The question here is which of 14 crystals of four elements has an effective electron mass of 0.16 mₑ, within 0.03 mₑ. The effective electron mass is calculated with vdW-DF3-opt2 in Quantum ESPRESSO, one candidate at a time. For each candidate, the band gap from earlier calculations is as follows.

| candidate | band gap (eV) |
|---|---|
| PH13C16O2 (P-1) | 1.107 |
| Zn2AlAgSe4 (I-42m) | 1.048 |
| Mg4ZnHgO6 (P-3m1) | 1.121 |
| Zn2GaAgS4 (I-42m) | 1.327 |
| Cd4TeSeS2 (I-4) | 0.527 |
| BeAg2GeS4 (I-42m) | 0.580 |
| Mg4ZnCdO6 (P-3m1) | 2.184 |
| GaCd2AgSe4 (I-42m) | 0.300 |
| ScAl2B3N6 (P31m) | 3.565 |
| Mg2SiGeAs4 (I-4) | 0.919 |
| Mg4ZnSnO6 (P-3m1) | 0.712 |
| H4CN2O (P2_12_12) | 5.092 |
| Ca2AuBrO2 (R-3m) | 2.867 |
| ZnSiSbP (I2_12_12_1) | 0.405 |

The choice is guided by what earlier results show for crystals of four elements: where the band gap is larger, the effective electron mass is mostly larger as well. For the first candidate, GaCd2AgSe4, the effective electron mass comes out as 0.04 mₑ. Since the value falls short of the target, BeAg2GeS4 was taken next because of its larger band gap of 0.580 eV. The result is 0.17 mₑ. This is the crystal we were looking for, and the search ends here.